### Search over biaxial strain in the (0001) plane for a target volume per atom in TiTaAlC (P-3m1)

At what biaxial strain in the (0001) plane does the volume per atom of TiTaAlC (P-3m1) come to 14.0 Å³, within 0.1 Å³? To answer this, we ran calculations with PET-OMat-S in UPET 0.3.1 at a sequence of settings. Our runs are restricted to -3, -1.5, 0, +1.5 and +3 %, which means any answer must come from among these points.

The search opened with a run at 0 %, which gave 14.3 Å³. The value obtained so far was too high, and since stretching a crystal usually gives it more volume, the search moved to -3 %, which gave 13.7 Å³. Following a straight line through the previous two results, we expected to meet the target at about -1.5 %. The closest available setting, -1.5 %, gave 14.0 Å³. The result matches the target of 14.0 Å³ within the tolerance, and with three runs made the search was finished.